Setting the share of Mg replaced by Zn to reach a target lattice parameter b in Mg2SiGeO6 (Cc)

The aim was a lattice parameter b of 9.15 Å for Mg2SiGeO6 (Cc), within 0.01 Å, by varying the share of Mg replaced by Zn. Calculations used r2SCAN in VASP 6.6.1. Only 0, 25, 50 and 75 % are available as settings for the runs.

We started at 0 %. This gives 8.89 Å.

The result of the first run was too low. That run used a setting at the end of the range, so only one side was left to search. With 50 %, the value was 9.06 Å.

A straight line through the last two runs reaches the target at about 76 %. The nearest available setting is 75 %, which gives 9.15 Å.

With 9.15 Å at 75 %, the target is met after three runs.